Finding a crystal with a given Debye temperature among crystals of two elements

There are 13 crystals of two elements to choose from. The aim is a Debye temperature of 422.7 K, within 10.0 K. Candidates are calculated one after the other with PBEsol in VASP 6.6.1. Each candidate is listed with its mean atomic mass, which is known beforehand.

```
candidate,structure,mean atomic mass (u)
FeW3,Fm-3m,151.84
OsB2,P6_3/mmc,70.62
VPd,P4/mmm,78.68
AlP,rock salt,28.98
Ni4Mo,I4/m,66.14
NbMo2,P4/mmm,94.94
AgW3,Immm,164.85
V3Ir,Pm-3n,86.26
LaCd,CsCl type,125.66
RuW,Pmma,142.45
AlW,Cmmm,105.41
CoAs,Pnma,66.93
RbBr,CsCl type,82.69
```

We draw on earlier results for crystals of two elements. In these, a higher mean atomic mass usually comes with a lower Debye temperature. The search is guided accordingly.

1. The first candidate is AlP. Its Debye temperature comes out as 527.0 K.
2. The value is too high. A higher mean atomic mass is called for, so Ni4Mo comes next (66.14 u). The result is 478.2 K.
3. The last two results define a straight line. It reaches the target at a mean atomic mass of about 108.40 u. Among those left, AlW is closest, at 105.41 u, and gives 363.3 K.
4. A straight line through the two latest results suggests a mean atomic mass of about 85.11 u. Since V3Ir lies nearest, at 86.26 u, it is calculated next. The value is 489.9 K.
5. A straight line through the last two results puts the target at a mean atomic mass of about 96.42 u. Of the remaining candidates, NbMo2 comes nearest, at 94.94 u. It gives 422.6 K.

The result matches the target of 422.7 K. This crystal is the one sought.